At what pressure does the volume per atom of SiC (zinc blende) reach 10.21 Å³, within 0.02 Å³? We answer this with PET-OMat-S calculations in UPET. Keep the available settings in mind. They are 0, 3, 6 and 9 GPa, and nothing in between.

Our first setting is 0 GPa. It gives 10.48 Å³. With the value too high, we look to what we know: pressure lowers the volume per atom. This points to 3 GPa, which gives 10.33 Å³. A straight line through the last two runs reaches the target at about 5.4 GPa. The nearest available setting is 6 GPa. It gives 10.20 Å³. That falls within the tolerance. We are done after three runs.